# Finding the biaxial strain in the (0001) plane at which MgZn2SeS2 (P3m1) reaches a target in-plane stress

For MgZn2SeS2 (P3m1), the biaxial strain in the (0001) plane is sought at which the in-plane stress equals −4.1 GPa to within 0.4 GPa. The runs use PBE in ABINIT 10.8.3. Calculations can be done at -3, -1.5, +1.5 and +3 % and at no other setting.

A first calculation at +3 % yields 3.3 GPa. It is known that more stretching needs more tensile stress. With the current value too high, the search continues at +1.5 %, which yields 1.7 GPa. A straight line through the two latest results crosses the target near −3.9 %. The closest available setting is −3 %, and it yields −3.9 GPa. This is within the tolerance, and the search ends.

Every run described above is included in the table below, which keeps the order in which the runs were made.

| strain (%) | in-plane stress (GPa) |
|---|---|
| 3 | 3.3 |
| 1.5 | 1.7 |
| −3 | −3.9 |